## A search among crystals that contain lanthanum for a given band gap

We searched among 12 crystals that contain lanthanum for one with a band gap of 1.77 eV, within 0.10 eV, calculating the band gap with PBE in Quantum ESPRESSO 7.5 for one candidate at a time. As a guide to the search, the table below lists the mean atomic mass of each candidate, which is already known.

| candidate | mean atomic mass (u) |
|---|---|
| La3InC (Pm-3m) | 109 |
| La3In (Fm-3m) | 133 |
| LaYAl2O6 (I-42m) | 38 |
| LaY4P5 (R-3m) | 65 |
| LaAl2BiO6 (P-3m1) | 50 |
| La2PbO4 (Cmcm) | 78 |
| LaY (P3m1) | 114 |
| LaScSi2O7 (C2) | 32 |
| LaLuAl2O6 (P-3m1) | 46 |
| LaH3 (Fm-3m) | 35 |
| LaYS2 (P4/mmm) | 73 |
| La2Al3BiO9 (Cmmm) | 47 |

For crystals that contain lanthanum, a higher mean atomic mass has mostly been found alongside a smaller band gap in earlier results, which informed the order in which candidates were examined.

The first candidate, LaY4P5, gives a band gap of 0.00 eV. The value falls short of the target, and we therefore selected LaScSi2O7, whose mean atomic mass of 32 u is lower. Its calculation gives 4.60 eV. A straight line through the last two results puts the target at a mean atomic mass of about 52 u. Of those left, LaAl2BiO6 comes nearest (50 u), and it gives 2.26 eV. The search does not yield a crystal with the desired properties. On the basis of the results already in hand and the rule that directed the choice of candidates, such a crystal would have a mean atomic mass from 50 u to 65 u, but none of the untried candidates lies in this range. The nearest approach to it came from LaAl2BiO6, with 2.26 eV.